Screening of crystals that contain tellurium for a specified longitudinal speed of sound

We require a crystal, from 15 crystals that contain tellurium, whose longitudinal speed of sound is 4.6 km/s (tolerance 0.1 km/s). Each candidate is calculated in turn with UPET at the PET-OMat-S level. Earlier calculations give the following values of mean nearest-neighbour distance for the candidates.

```
candidate                 mean nearest-neighbour distance (Å)
Al3AgAsPTe2 (I2_12_12_1)                                 2.53
Fe2TeC (Pmc2_1)                                          2.02
W2TeS6O3 (Cmmm)                                          2.17
ThAsTe (P4/nmm)                                          3.12
Mn2TeS (Cm)                                              2.52
Cd4Te2SeS (R3m)                                          2.70
Zn4TeSe2S (Pm)                                           2.45
In3AgAs2Te2 (P-4m2)                                      2.73
ZrPdTe4 (P-3m1)                                          2.81
ThInTe (P4/nmm)                                          3.16
LiScTe2 (R-3m)                                           2.96
Zn2HgTe2Se (I-4m2)                                       2.64
Cr5NiTe6 (P-3m1)                                         2.80
MgTe (zinc blende)                                       2.82
CdPb2Te2Se (P-3m1)                                       3.10
```

Earlier results for crystals that contain tellurium show that those with a larger mean nearest-neighbour distance mostly have a lower longitudinal speed of sound. This guides the choice of candidates. First candidate: ZrPdTe4, giving a longitudinal speed of sound of 2.7 km/s. Next comes Fe2TeC, chosen for its smaller mean nearest-neighbour distance of 2.02 Å because the last result was too low, and it yields 4.6 km/s. That identifies the crystal sought. The search is complete after two runs.